This section concerns the strain along [1-100] under uniaxial stress needed for the isotopically pure lattice thermal conductivity at 300 K of GaN (wurtzite) to reach 310.2 W/(m K), within a tolerance of 1.0 W/(m K). I ran PBEsol calculations in VASP 6.6.1 at successive settings. Calculations can be carried out only at the following settings: -2.4, -1.2, 0, +1.2 and +2.4 %.

I began at 0 % and obtained 303.9 W/(m K). The result is too low, but one point cannot show the direction of change, so I added a run at -1.2 %. This gave 306.5 W/(m K). From a linear estimate through the last two points, the target should lie at roughly -2.9 %. I chose -2.4 % as the nearest available setting, which gave 312.2 W/(m K). No available setting reached the target. The neighbouring settings -2.4 % and -1.2 % gave results on either side of 310.2 W/(m K), but neither fell within the tolerance. The closer of the two was -2.4 %, with 312.2 W/(m K), and a linear interpolation between them places the target at about -2.0 %.